Take 9 crystals of space group P4/mmm. We're looking for a c-axis Drude plasma energy of 5.93 eV, to within 0.07 eV. We compute one candidate at a time, with PBEsol in Quantum ESPRESSO 7.5. Each candidate has a known Fermi velocity from earlier calculations. They are listed below.

| candidate | mean Fermi velocity (×10⁵ m/s) |
|---|---|
| HfVB2 | 6.12 |
| NbAlCo2 | 3.93 |
| TiCuRu2 | 2.85 |
| HfTaC2 | 8.04 |
| ZrTaC2 | 7.53 |
| Ti2AlMo | 3.57 |
| NbRh | 6.15 |
| TiTaC2 | 6.98 |
| TiCu | 3.85 |

Earlier results for crystals of space group P4/mmm show a pattern. Those with a higher Fermi velocity mostly have a higher c-axis Drude plasma energy. We use that to pick the next candidate.

1. For TiCuRu2, the c-axis Drude plasma energy is 5.21 eV. That's our starting point.
2. Too low. So next we want a higher Fermi velocity. That's NbAlCo2, at 3.93 ×10⁵ m/s. It gives 5.39 eV.
3. A linear estimate from the last two results says: Fermi velocity near 7.17 ×10⁵ m/s. The nearest candidate left is TiTaC2, with 6.98 ×10⁵ m/s. Result: 6.28 eV.
4. The straight line through the last two results hits the target near 5.78 ×10⁵ m/s in Fermi velocity. Of the crystals left, HfVB2 is nearest, with 6.12 ×10⁵ m/s. It comes out at 5.95 eV.

That matches 5.93 eV. This is the one. It took four runs.